Tuning the maximum zone-centre vibration frequency of BP (zinc blende) by share of P replaced by Sb

The aim is the share of P replaced by Sb that brings the maximum zone-centre vibration frequency of BP (zinc blende) to 818 cm⁻¹ within 9 cm⁻¹. The calculations use PET-OMat-S+D3(BJ) in UPET 0.3.1. Calculations are available only at 0, 25, 50, 75 and 100 %.

At 75 %, the first calculation yields 683 cm⁻¹. This is below the target, and a single run does not show which way to move, so a second run is made at 100 %. It gives 645 cm⁻¹. We reverse direction to 50 %, since the previous step led away from the target. This gives 746 cm⁻¹. Drawing a straight line through the last two results gives about 14 % for the target. At 25 %, the nearest setting available, the result is 786 cm⁻¹. From the last two runs, a linear estimate puts the target at about 5 %. The closest available setting is 0 %, which gives 821 cm⁻¹. This value falls within the tolerance, and no further runs are needed.

The table below lists every run described above, in chronological order.

| share replaced (%) | max. vibration at Γ (cm⁻¹) |
|---|---|
| 75 | 683 |
| 100 | 645 |
| 50 | 746 |
| 25 | 786 |
| 0 | 821 |